**A chosen density sought among crystals of space group P6_3/mmc**

Calculations with RPBE+D4 in VASP, one candidate at a time, look for a density of 2.4 g/cm³ within 0.2 g/cm³ among 8 crystals of space group P6_3/mmc.

Each candidate with its mean atomic mass, known beforehand:

```json
[
  {"candidate": "Mg", "mean atomic mass (u)": 24.30},
  {"candidate": "BN", "mean atomic mass (u)": 12.41},
  {"candidate": "MoSe2", "mean atomic mass (u)": 84.63},
  {"candidate": "Re", "mean atomic mass (u)": 186.21},
  {"candidate": "MoS2", "mean atomic mass (u)": 53.36},
  {"candidate": "WS2", "mean atomic mass (u)": 82.65},
  {"candidate": "MoTe2", "mean atomic mass (u)": 117.05},
  {"candidate": "C", "mean atomic mass (u)": 12.01}
]
```

Previous results for crystals of space group P6_3/mmc mostly pair a higher mean atomic mass with a higher density, and candidates are chosen accordingly.

First candidate: WS2, 8.2 g/cm³.

The result is too high, which points to a lower mean atomic mass. The next candidate is therefore BN, with a mean atomic mass of 12.41 u, and it gives 2.5 g/cm³.

Match found after two runs: this crystal meets 2.4 g/cm³ within tolerance.